The question considered is which strain along [010] under uniaxial stress brings the volume per atom of CuIrWMo (Pmm2) to 14.42 Å³, with a tolerance of 0.01 Å³. It is answered by r2SCAN calculations in VASP. The search is restricted to the computed settings, namely -1, 0, +1 and +2 %.

Starting at +2 %, the value obtained is 14.49 Å³.

As stretching a crystal usually gives it more volume, and the value obtained so far was too high, the search continued with +1 %. The result was 14.42 Å³.

This is within the tolerance, and the search ends here.